Tuning the Poisson's ratio of MgGeO3 (R-3) through the pressure

The question here is at which pressure the Poisson's ratio of MgGeO3 (R-3) comes to 0.2801, to within 0.0010. Calculations with PBEsol in VASP are used to find it. For this question, results are available only for 0, 4, 8 and 12 GPa.

We start with 0 GPa and obtain 0.2637.

Since the first run sat at an extreme setting and gave too low a value, only one direction is left to search. The next run used 8 GPa. It gave 0.2795.

That lies close enough to the target of 0.2801, and the search is complete after two runs.